Finding the pressure that sets the volume per atom of LiAg3H4F8 (R-3m)

Target: a volume per atom of 11.1 Å³ ± 0.1 Å³ for LiAg3H4F8 (R-3m). Setting varied: pressure. Method: PBEsol in Quantum ESPRESSO. Runs are available only at 0, 1.5, 3 and 6 GPa.

We begin at 0 GPa and obtain 12.5 Å³.

The result so far is too high. Since pressure lowers the volume per atom, the next run uses 3 GPa, which gives 11.7 Å³.

The last two results, joined by a straight line, point to about 5.2 GPa. We run the nearest available setting, 6 GPa, and obtain 11.1 Å³.

The value falls inside the tolerance, and the search ends here.

For reference, the runs are listed below in the order performed.

```
pressure (GPa)  volume per atom (Å³)
0                               12.5
3                               11.7
6                               11.1
```